At which biaxial strain in the (100) plane does the strain normal to the plane of ZrHfNi8As4 (Cmmm) reach 2.16 %, within 0.20 %? We answer this with r2SCAN calculations in VASP. Runs can be performed at -2, -1, +1 and +2 %, but not at any intermediate setting.

Our first run is at +2 % and gives -1.82 %. Given that a crystal that is stretched in a plane usually gets thinner across it, we step from a result that is too low to +1 %. There we find -0.95 %.

Drawing a straight line through the latest two points puts the target near -2.6 %. At -2 %, the closest setting, the result is 2.22 %. This lies within the tolerance, which completes the search.